Aim: among 11 crystals that contain magnesium, find one with a formation energy of -1.219 eV/atom (tolerance 0.090 eV/atom). Each candidate is calculated in turn with PBE+U, using VASP. Candidates with their known mean atomic mass:

| candidate | mean atomic mass (u) |
|---|---|
| MgCoMo2O8 (C2/m) | 33.6 |
| Mg2CoB2O6 (Pnnm) | 20.5 |
| MgTi2Ni2O8 (Cmce) | 28.1 |
| Li4MgCr3O8 (R-3m) | 21.0 |
| Mg3Mn3CrO8 (C2/m) | 27.8 |
| MgNi4O5 (P4/mmm) | 33.9 |
| Eu2Mg17Ir4 (I-42m) | 64.6 |
| MgCrCoO4 (Pnma) | 28.5 |
| GdMg2Cd2Pt (P-62m) | 104.3 |
| EuMg7FeRu4 (Imm2) | 60.2 |
| Gd2MgCo6Ni3 (R3m) | 72.4 |

Guide for the search: among crystals that contain magnesium, the mean atomic mass and the formation energy have mostly risen together in earlier results, a higher mean atomic mass going with a higher formation energy.

1. Started with MgCoMo2O8. Its formation energy comes out at -2.161 eV/atom.
2. The value is too low, so the next pick has a higher mean atomic mass. EuMg7FeRu4, with 60.2 u, gives 0.017 eV/atom.
3. Too high, so next a crystal with a lower mean atomic mass: MgNi4O5 (mean atomic mass 33.9 u), which gives -1.593 eV/atom.

Nothing found after three runs. The results and the guiding rule place the wanted mean atomic mass between 33.9 u and 60.2 u. No candidate left untried lies there. Nearest was MgNi4O5, with -1.593 eV/atom.